**The density of CuAuPd2Sn2 (P-3m1) as a function of pressure**

Target: a density of 11.684 g/cm³ for CuAuPd2Sn2 (P-3m1), within 0.040 g/cm³. Setting: pressure. Method: r2SCAN in the unnamed code. Calculations are available only at 0, 2.5, 5, 7.5 and 10 GPa.

A first run at 0 GPa yields 11.480 g/cm³. So far the value is too low. The next setting is 5 GPa, chosen because pressure raises the density. It gives 11.896 g/cm³. A linear estimate from the last two runs gives about 2.5 GPa. We run at 2.5 GPa, the closest setting, and obtain 11.696 g/cm³. The tolerance is met, and the search ends here.

The following table gives every run in sequence.

<table>
<tr><th>pressure (GPa)</th><th>density (g/cm³)</th></tr>
<tr><td>0</td><td>11.480</td></tr>
<tr><td>5</td><td>11.896</td></tr>
<tr><td>2.5</td><td>11.696</td></tr>
</table>